Calculations with rigid-ion Morse, run in LAMMPS, were used to find the biaxial strain in the (001) plane that brings the mean nearest-neighbour distance of GeSnO4 (P2_1/c) to 1.9254 Å, allowing a deviation of 0.0010 Å. For this question the available runs cover -0.8, 0, +0.8 and +1.6 % only.

A first calculation at 0 % returns 1.9099 Å.

Given that stretching a crystal usually moves its atoms apart, a result that is too low calls for a move toward +1.6 %. The run there gives 1.9277 Å.

Since the target falls between the values found at 0 % and at +1.6 %, +0.8 % is tried next. It gives 1.9222 Å.

This search does not end in a match. The results for the neighbouring settings +0.8 % and +1.6 % lie on either side of the target of 1.9254 Å, each outside the tolerance. The nearer is +1.6 % at 1.9277 Å. By linear interpolation, the target corresponds to about +1.27 %.